Strain along [110] under uniaxial stress as a control parameter for the volume per atom of Ti3Ir (Pm-3n)

Calculations at the r2SCAN level with GPAW 26.7.0 were used to find the strain along [110] under uniaxial stress for which the volume per atom of Ti3Ir (Pm-3n) equals 15.625 Å³ to within 0.004 Å³. Only the settings 0, +0.75, +1.5 and +2.25 % could be sampled in the calculations.

At 0 %, a value of 15.615 Å³ was obtained. The value obtained so far was too low. Since stretching a crystal usually gives it more volume, the search moved to +1.5 %, which gave 15.660 Å³. As the results at 0 % and +1.5 % enclose the target, the next calculation was carried out at +0.75 %, which gave 15.626 Å³. The target of 15.625 Å³ is thus met within the tolerance, and the search was concluded after three runs.

The following table collects every run described in this section, in the sequence in which it was carried out.

| strain (%) | volume per atom (Å³) |
|---|---|
| 0 | 15.615 |
| 1.5 | 15.660 |
| 0.75 | 15.626 |